This search concerns Sr2TiPbO6 (P4mm). We want the shear strain between [110] and [001] at which its mean nearest-neighbour distance is 2.0977 Å, within 0.0005 Å. All runs use PBE in VASP. The available settings are 0, +1.5, +3 and +4.5 %. No other values can be used.

At 0 %, the first run gives 2.1071 Å. The first setting was at the edge of the range. Its result is too high. The remaining settings all lie on one side of it. Next comes +3 %, which gives 2.1006 Å.

A straight line through the last two runs reaches the target at about +4.3 %. The nearest available setting is +4.5 %. It gives 2.0975 Å. This lies within the tolerance. The search took three runs.